Finding the strain along [001] under uniaxial stress that gives Si2Ge (I-4m2) the wanted uniaxial stress

Let's find which strain along [001] under uniaxial stress brings the uniaxial stress of Si2Ge (I-4m2) to 2.158 GPa, within 0.200 GPa. The calculations use PBEsol in GPAW 26.7.0. The set of possible runs is limited to -2, -1, +1 and +2 %.

Our first setting is +1 %, and it gives 1.126 GPa.
The value so far is too low. We know that more stretching needs more tensile stress, so the next setting should lie on the side that corrects this. That points to +2 %, which gives 2.280 GPa.
This is close enough to the target of 2.158 GPa, and we can stop.